## A crystal with a chosen density among crystals of space group P6_3/mmc

For 11 crystals of space group P6_3/mmc I look for a density of 3.4 g/cm³, allowing 0.7 g/cm³. The density is calculated in VASP 6.6.1 with RPBE, one candidate after another.

The mean atomic mass of each candidate is already known and is listed below.

| candidate | mean atomic mass (u) |
|---|---|
| Cr | 52.00 |
| Sb | 121.76 |
| Cu | 63.55 |
| Ga | 69.72 |
| Be | 9.01 |
| Os | 190.23 |
| Nb | 92.91 |
| Lu | 174.97 |
| P | 30.97 |
| Mn | 54.94 |
| Ir | 192.22 |

Earlier results for crystals of space group P6_3/mmc show that those with a higher mean atomic mass mostly have a higher density, and I use this to guide the choice. A first calculation, for Mn, gives a density of 8.2 g/cm³. That is too high, so I turn to a crystal with a lower mean atomic mass: Be, whose mean atomic mass is 9.01 u. It gives 1.8 g/cm³. Drawing a straight line through the two latest results, I expect the target at a mean atomic mass of roughly 20.49 u. Among those left, P, at 30.97 u, is nearest, and I obtain 3.5 g/cm³. This crystal fits 3.4 g/cm³, and it ends the search after three runs.